The task is to find the share of In replaced by Al at which In2BAs2P (I-4m2) has a band gap of 0.83 eV, within 0.04 eV. The runs use PBE+D3(BJ) in VASP. The crystal structures were relaxed beforehand with a different method, PBE. Only the following settings are available: 0, 50, 75 and 100 %.

Start at 50 %. Result: 0.50 eV. This is too low. One run does not show the direction. A second run at 100 % gives 0.83 eV. The result is close enough to the target 0.83 eV. No further run is needed.